The task is to pick, from 13 crystals of space group P4/mmm, a crystal whose formation energy is -0.5278 eV/atom, within 0.1000 eV/atom. The formation energy is computed with PBE in VASP 6.6.1, one candidate after another. The table below lists the mean nearest-neighbour distance of each candidate, as known from earlier calculations.

\begin{tabular}{lr}
\hline
candidate & mean nearest-neighbour distance (Å) \\
\hline
Ag6IClO2 & 2.459 \\
Nb2CoCu & 2.688 \\
ZrRuSi2 & 2.767 \\
SrCoTeO2 & 2.368 \\
GdTiSO2 & 2.215 \\
NbIr & 2.812 \\
MnCdO2 & 2.325 \\
Sr2TiNbSe6 & 2.714 \\
Sr2TaVO6 & 2.154 \\
W2SiN & 2.361 \\
Ti2TaAlRu4 & 2.672 \\
HfAlNi6 & 2.529 \\
Ca2SnPbO6 & 2.217 \\
\hline
\end{tabular}

In crystals of space group P4/mmm, the mean nearest-neighbour distance and formation energy have tended to move together in earlier results: a larger mean nearest-neighbour distance mostly means a higher formation energy. That guides the search.

1. Starting with Sr2TaVO6, the calculated formation energy is -2.8847 eV/atom.
2. Too low, so the next choice is Nb2CoCu, whose mean nearest-neighbour distance is larger at 2.688 Å. The result is 0.0093 eV/atom.
3. Fitting a straight line to the last two results suggests a mean nearest-neighbour distance of about 2.589 Å. Among the remaining candidates, HfAlNi6 (2.529 Å) is nearest, and it gives -0.4919 eV/atom.

With this result the crystal counts as a match for -0.5278 eV/atom, and no further candidates need to be checked.